At which biaxial strain in the (001) plane does the volume per atom of MnZn2NiTe4 (Pmm2) reach 28.021 Å³, within 0.030 Å³? We answer this with PET-OMat-S calculations in UPET 0.3.1. Only the settings -2, -1, 0, +1 and +2 % are available, so the search is limited to these values.

We start at 0 % and get 28.179 Å³. The current value is too high. From physics, stretching a crystal usually gives it more volume. That points us to -1 %, and the run gives 28.019 Å³. The result matches the target within the tolerance, so we stop here. Interpolated between the results, the setting for exactly 28.021 Å³ is about -0.99 %.